Sought is a crystal among 11 crystals that contain sodium whose band gap lies within 0.100 eV of 1.247 eV. Calculations use HSE06@PBE in GPAW, one candidate after another. The crystal structures were relaxed beforehand with another method, PBE.

Already available for every candidate is its mean atomic mass:

\begin{tabular}{lrr}
\hline
candidate & structure & mean atomic mass (u) \\
\hline
Na2CdAu4S4 & Ibam & 98 \\
NaH2ClO & Cmcm & 15 \\
Na3TaNb2O9 & P-3m1 & 39 \\
NaBiSeS & R3m & 86 \\
NaLiNb2O6 & R32 & 31 \\
Na4P3Br3 & Imm2 & 42 \\
Na5Sb5P6H2 & Cm & 51 \\
Na2SrSnO4 & P-6m2 & 40 \\
NaS2 & I-42d & 29 \\
Na4MgTe2Br2 & I4/mmm & 59 \\
Na3Li3As2 & P3m1 & 30 \\
\hline
\end{tabular}

Guide for the choice: in earlier results for crystals that contain sodium, the band gap is mostly smaller where the mean atomic mass is higher.

The first candidate is Na4P3Br3, with a band gap of 2.426 eV. To bring the value down, Na4MgTe2Br2 is taken next, since its mean atomic mass is higher (59 u). The result is 1.220 eV. The search therefore ends here, after two runs, with the crystal that reaches 1.247 eV.